**The density of GaIn5As6 (Cm) as a function of biaxial strain in the (001) plane**

Calculations with MACE-MPA-0 in MACE 0.3.16 serve to establish the biaxial strain in the (001) plane at which GaIn5As6 (Cm) attains a density of 5.26 g/cm³, within 0.01 g/cm³. The available runs are restricted to the settings 0, +1.2, +2.4 and +3.6 %.

A first calculation at +2.4 % gives 5.09 g/cm³. As the current value is too low and stretching a crystal usually lowers its density, the search moves to +1.2 %. The result there is 5.18 g/cm³. Drawing a straight line through the two most recent results gives about +0.1 % for the target. The run at 0 %, the nearest available setting, gives 5.26 g/cm³. The value is within the tolerance of the target, so the search stops here, after three runs in total.